**Finding a crystal with the wanted density among crystals of space group P6_3/m**

Among 8 crystals of space group P6_3/m, we want one whose density comes to 4.2 g/cm³, within 0.1 g/cm³. Calculations run one candidate at a time with SevenNet-l3i5+D3(BJ) in SevenNet 0.13.0. The mean atomic mass of each candidate is known beforehand and is shown below.

```json
[
  {"candidate": "YH3O3", "mean atomic mass (u)": 20.0},
  {"candidate": "InH3O3", "mean atomic mass (u)": 23.7},
  {"candidate": "Ge3N4", "mean atomic mass (u)": 39.1},
  {"candidate": "BaGaBO3F2", "mean atomic mass (u)": 38.0},
  {"candidate": "BaGaBCl2O3", "mean atomic mass (u)": 42.1},
  {"candidate": "BaGaBH2O3", "mean atomic mass (u)": 33.5},
  {"candidate": "Si3N4", "mean atomic mass (u)": 20.0},
  {"candidate": "Sn3N4", "mean atomic mass (u)": 58.9}
]
```

For crystals of space group P6_3/m, earlier calculations suggest that the mean atomic mass and the density tend to rise together: a higher mean atomic mass mostly means a higher density. That guides which candidate to try.

1. The first candidate is Ge3N4, and its density comes out as 5.2 g/cm³.
2. The result is too high, so the next mean atomic mass should be lower. InH3O3 has 23.7 u. It gives 4.2 g/cm³.

That fits the target of 4.2 g/cm³, so this crystal is the answer.